### Screening crystals of space group I-4 by shear modulus

The search covers 11 crystals of space group I-4. The goal is a shear modulus within 1 GPa of 33 GPa, computed with MACE-MPA-0 in MACE for one candidate after another. From earlier calculations, the candidates have the following mean nearest-neighbour distances:

| candidate | mean nearest-neighbour distance (Å) |
|---|---|
| MgZnGe2Sb4 | 2.70 |
| ZnCuAgSnS4 | 2.37 |
| MgZnSn2Sb4 | 2.74 |
| CaCu2SnSe4 | 2.52 |
| MgZnAlCuTe4 | 2.67 |
| RbLaAu4O8 | 2.12 |
| ZnCdSn2Sb4 | 2.74 |
| MgZnPb2Sb4 | 2.74 |
| AlAgSnTe4 | 2.71 |
| Zn4BeSe5 | 2.37 |
| Ta5Nb5Si6 | 2.56 |

Among crystals of space group I-4, a larger mean nearest-neighbour distance has mostly gone with a lower shear modulus in earlier results, and the search uses this.

We begin with Zn4BeSe5. Its shear modulus comes out as 30 GPa. To raise the value, the next choice has a smaller mean nearest-neighbour distance: RbLaAu4O8, with 2.12 Å, giving 33 GPa. This crystal is the match, and the search concludes.